**Strain along [001] under uniaxial stress as a means of setting the uniaxial stress of AlCo (CsCl type)**

The aim is to identify the strain along [001] under uniaxial stress for which AlCo (CsCl type) exhibits a uniaxial stress of 2.4 GPa within 0.5 GPa. The calculations employ PBEsol as implemented in Quantum ESPRESSO. Runs could be performed exclusively at -2, -1, +1 and +2 %, and no intermediate settings were considered.

We begin at +2 %, which gives 3.9 GPa. The current value is too high. As more stretching needs more tensile stress, the appropriate next setting is -1 %, for which the calculation returned -2.6 GPa. The straight line through the preceding two runs meets the target at roughly +1.3 %. At the nearest available setting, +1 %, the result is 2.2 GPa. With this result inside the tolerance, the search is complete after three runs in total.